The task here is to find the biaxial strain in the (001) plane that brings the density of SiSn (rock salt) to 5.264 g/cm³, with a tolerance of 0.020 g/cm³. The answer comes from calculations with PBE using GPAW 26.7.0. Calculations are available only at the following settings: -1.5, -0.75, 0, +0.75 and +1.5 %.

The first run, at 0 %, gives 5.415 g/cm³.

The value so far is too high. Since stretching a crystal usually lowers its density, the next setting should lie on the side this indicates, so we try +1.5 %. It gives 5.264 g/cm³.

With this, the target of 5.264 g/cm³ is met within the tolerance, and the search is complete.